Adjusting the share of Cd replaced by Zn to reach a set density in Cd4TeSe2S (Pmm2)

Using PET-MAD-S 1.6 in UPET, we determined the share of Cd replaced by Zn required for the density of Cd4TeSe2S (Pmm2) to equal 5.410 g/cm³ within 0.005 g/cm³. Runs are available at 0, 25, 50, 75 and 100 % and at no other settings.

An initial calculation at 50 % returned 5.343 g/cm³. With the value too low and only one run available, the direction was uncertain, so a second calculation was carried out at 25 %. It gave 5.399 g/cm³. The change was in the correct direction but insufficient, and we therefore proceeded to 0 %, which yielded 5.423 g/cm³. No setting met the tolerance. The target of 5.410 g/cm³ lies between the results for 0 % and 25 %, which are neighbouring settings, but neither result is close enough. The nearer of the two is 25 %, with 5.399 g/cm³, and linear interpolation between them places the target at about 14 %.